The aim of this search is to find which of 12 single layers that contain sulfur has a minimum direct gap of 1.02 eV, within 0.04 eV. The minimum direct gap is calculated for one candidate at a time with r2SCAN in VASP 6.6.1.

For each candidate, the mean nearest-neighbour distance has been determined in earlier calculations. These values are as follows.

\begin{tabular}{lr}
\hline
candidate & mean nearest-neighbour distance (Å) \\
\hline
Sc2Sn2S5 & 2.69 \\
HfPtSe3S & 2.51 \\
ZrSn2Se3S3 & 2.59 \\
PdS2 & 2.17 \\
In4TeSe2S & 2.64 \\
GeSn2S6 & 2.46 \\
GeSnS4 & 2.45 \\
Ga3Se2S & 2.41 \\
Al4TeSe2S & 2.43 \\
W2SeS3 & 2.43 \\
GaGe2SbS5 & 2.59 \\
Ga4TeSe2S & 2.44 \\
\hline
\end{tabular}

Among single layers that contain sulfur, earlier results indicate that a larger mean nearest-neighbour distance mostly goes with a smaller minimum direct gap. The selection of candidates is guided accordingly.

The search started from PdS2, for which the calculated minimum direct gap is 1.86 eV.

As the value is too high, the search moved to a larger mean nearest-neighbour distance, taking Ga3Se2S (2.41 Å). The outcome was 2.63 eV.

The outcome for Ga3Se2S departs from the rule of thumb, as it moved away from the target. This shows that mean nearest-neighbour distance alone does not decide the matter. The search goes on. Because the result is too high, a candidate with a larger mean nearest-neighbour distance followed, namely Sc2Sn2S5 with 2.69 Å. The calculated value is 1.05 eV.

This crystal is therefore the one sought, and the search is concluded after three runs.